What biaxial strain in the (0001) plane gives Al6GaN7 (R3m) the wanted in-plane stress

I want the biaxial strain in the (0001) plane at which Al6GaN7 (R3m) has an in-plane stress of 2.4 GPa, to within 0.5 GPa. The runs are PBEsol calculations in VASP 6.6.1. My calculations are restricted to -1, -0.5, +0.5 and +1 %, so the answer has to come from those runs.

At -1 % the first run gives -5.0 GPa. More stretching needs more tensile stress. With the current value too low, that points me to +0.5 %, and the run there gives 2.4 GPa. Close enough to 2.4 GPa. I stop the search after two runs.